The question addressed here is what biaxial strain in the (001) plane gives RbKAu2 (Heusler) a volume per atom of 34.5 Å³, allowing a deviation of 0.1 Å³. It is answered by calculations with PBE in GPAW 26.7.0. Results can be obtained at -2.4, -1.6, -0.8 and 0 %, but not at intermediate or further settings.

Starting at 0 %, the calculation returns 34.8 Å³.
So far the value is too high. It is known that stretching a crystal usually gives it more volume. The search therefore continues with -0.8 %, and the result is 34.4 Å³.
The result is within the tolerance, so no further runs are needed. The search required two runs in total.
By interpolation between the calculated points, the value 34.5 Å³ corresponds to approximately -0.600 %.